## A search among sheets that contain sulfur for a specified interlayer binding energy

This brief records a search among 15 sheets that contain sulfur for an interlayer binding energy of 0.4712 J/m² (tolerance 0.0200 J/m²). Each candidate is calculated in turn with VASP 6.6.1 at the PBE+D3(BJ) level.

The layer spacing of each candidate is known from earlier calculations and is listed below.

| candidate | form | layer spacing (Å) |
|---|---|---|
| NbS2 | parallel, S over a deeper S | 5.763 |
| Bi2S3 | turned 180°, S over S | 10.151 |
| GaInS2 | parallel, S over S | 8.561 |
| MoS2 | turned 180°, S over Mo | 6.062 |
| HfS2 | parallel, S over S | 6.326 |
| SiSeS | turned 180°, Se over Se | 5.901 |
| Al2SeS | parallel, Se over Al | 8.019 |
| In2SeS | turned 180°, Se over S | 8.938 |
| WSeS | turned 180°, S over Se | 6.809 |
| WS2 | turned 180°, S over W | 6.084 |
| TaTeS | parallel, S over S | 6.259 |
| BeSiCS | parallel, S over Be | 5.751 |
| ZrS2 | parallel, S over S | 6.277 |
| BiSbTe2S | parallel, Te over Te | 10.764 |
| PtS2 | parallel, S over S | 5.973 |

Previous calculations on sheets that contain sulfur show that a lower interlayer binding energy is mostly found together with a larger layer spacing. The next candidate is chosen with this in mind.

1. Calculation begins with SiSeS, which gives 0.3460 J/m².
2. The last value being too low, BeSiCS follows, with a smaller layer spacing of 5.751 Å. It returns 0.4790 J/m².

This candidate satisfies the target within the tolerance, which completes the search after two runs.